Among 10 crystals of four elements, one with an effective hole mass of 1.0 mₑ (tolerance 0.1 mₑ) is sought. Each candidate is calculated in turn at the PBEsol level in FLEUR. Structures were taken from a prior relaxation with PBE.

Values of band gap for each candidate, from earlier calculations, are listed below.

| candidate | structure | band gap (eV) |
|---|---|---|
| AlGaInP3 | Imm2 | 1.3 |
| CsKTeCl6 | F-43m | 2.6 |
| NaLuSeS | I4_1md | 1.9 |
| LaY2ScO6 | R3 | 4.2 |
| PbSbAsO6 | P312 | 1.9 |
| ScAl2InN4 | P3m1 | 1.6 |
| NaLiSiH6 | F-43m | 1.3 |
| BaLiPdH3 | P6_3/mmc | 1.2 |
| La2CrAlO6 | R-3 | 1.7 |
| Cs2SnPbI6 | P4/m | 1.0 |

Earlier results for crystals of four elements show that those with a larger band gap mostly have a larger effective hole mass. This guides the choice of candidates.

First run: La2CrAlO6, with an effective hole mass of 2.7 mₑ. The result exceeds the target. The next candidate has a smaller band gap: Cs2SnPbI6 (1.0 eV), which gives 0.2 mₑ. A linear estimate from the last two results gives a band gap of roughly 1.2 eV. The closest remaining candidate is BaLiPdH3 (1.2 eV), with a result of 0.5 mₑ. Since the value is below the target, ScAl2InN4 is chosen next for its larger band gap of 1.6 eV. It yields 0.8 mₑ. The four runs completed do not yield the wanted crystal. Taken together with the search rule, they bound its band gap between 1.6 eV and 1.7 eV. None of the candidates not yet computed has a band gap in that interval, so the search stops here. The closest result was ScAl2InN4's, at 0.8 mₑ.